The task here is to pick out, from 13 crystals that contain copper, one with a band gap of 2.21 eV to within 0.05 eV. The band gap is calculated one crystal after another, using HSE12 in VASP. The crystal structures were relaxed with HSE06 beforehand.

The candidates, with their mean atomic mass, which is known already:

| candidate | structure | mean atomic mass (u) |
|---|---|---|
| ZnCuAgSnSe4 | P1 | 83.92 |
| CaCu2GeSe2S2 | C2 | 57.73 |
| InCuTe2 | I-42d | 108.39 |
| Cu2GePbSe2S2 | C2 | 78.62 |
| AlCuSe2 | I-42d | 62.12 |
| In2CuAgTe2Se2 | C2 | 101.77 |
| ZnCuAgSnSe4 | I-4 | 83.92 |
| GaCuSe2 | I-42d | 72.80 |
| CuInS2 | I-42d | 60.62 |
| ZnCuAgSnSe4 | C2 | 83.92 |
| InCuTeS | Cc | 84.51 |
| ZnCu2GeSe2S2 | C2 | 60.90 |
| AlGaCu2Se4 | I-4 | 67.46 |

Guide for the choice: in earlier results for crystals that contain copper, those with a higher mean atomic mass mostly have a smaller band gap. I started with ZnCuAgSnSe4 (C2), which gives a band gap of 1.30 eV. The result is below the target, so the next candidate should have a lower mean atomic mass. CaCu2GeSe2S2 has 57.73 u and comes out at 2.58 eV. The last two results, joined by a straight line, point to a mean atomic mass of about 65.30 u. Among the candidates left, AlGaCu2Se4 is nearest, with 67.46 u, and gives 2.19 eV. That is the one. Finished after three runs.